The formation energy of 9 crystals that contain indium is to be calculated with LDA in CP2K 2026.2, one candidate at a time, until one meets -0.11 eV/atom within 0.02 eV/atom. The mean atomic mass is already known for every candidate and is listed in the table below.

| candidate | structure | mean atomic mass (u) |
|---|---|---|
| In4SbP3 | P-43m | 84.2 |
| In5Sb3As2 | Imm2 | 108.9 |
| Ga3InSb2As2 | Pm | 89.7 |
| Ga2In2Sb3P | Cmm2 | 95.7 |
| ScAlGa2In2N6 | P1 | 43.8 |
| Al5InSb6 | C222 | 81.7 |
| InN | wurtzite | 64.4 |
| Ga4InN5 | Imm2 | 46.4 |
| InCuAgSn | Pm | 101.2 |

Since earlier results for crystals that contain indium show a higher mean atomic mass mostly accompanying a higher formation energy, the search among them relied on this tendency. For the first candidate, Ga4InN5, the calculation gives -0.66 eV/atom. With the result too low, the search moves to In4SbP3, whose mean atomic mass of 84.2 u is higher, and obtains -0.15 eV/atom. From the last two results, a linear estimate suggests a mean atomic mass of about 87.2 u. Among the remaining crystals, Ga3InSb2As2 (89.7 u) lies nearest and gives -0.18 eV/atom. With Ga3InSb2As2, the result moves away from the target despite the rule of thumb, so the mean atomic mass is not the only factor. The search goes on. With the result too low, the search moves to Ga2In2Sb3P, whose mean atomic mass of 95.7 u is higher, and obtains -0.12 eV/atom. This is the crystal that was sought, and the search ends here.